**Searching crystals of space group I-42m for a target lattice parameter a**

Among 13 crystals of space group I-42m, one with a lattice parameter a of 5.5889 Å to within 0.0300 Å is sought. Each candidate in turn is calculated with N12 in VASP. The search can draw on the mean atomic mass of each candidate, already known and given in the table below.

| candidate | mean atomic mass (u) |
|---|---|
| Cu2ZnSnS4 | 55 |
| MgCu2GeSe4 | 67 |
| TiCdCu2Te4 | 100 |
| Mg2InAgSe4 | 73 |
| MgAg2GeSe4 | 79 |
| Ca2InAgSe4 | 77 |
| Cu2HgSbS4 | 72 |
| Li2MgGeSe4 | 53 |
| AlCd2AuSe4 | 96 |
| LiCu2SbS4 | 48 |
| ZnCu2GeS4 | 49 |
| Cu2AgSbS4 | 61 |
| NaCu2SbS4 | 50 |

Among crystals of space group I-42m, a higher mean atomic mass has mostly gone together with a larger lattice parameter a in earlier results, and the choice of candidates follows this trend. The calculation for the first candidate, MgAg2GeSe4, yields 5.8117 Å. To bring the value down, a crystal with a lower mean atomic mass is needed. Cu2HgSbS4, with 72 u, gives 5.5841 Å. This crystal is therefore the one sought, and the search ends.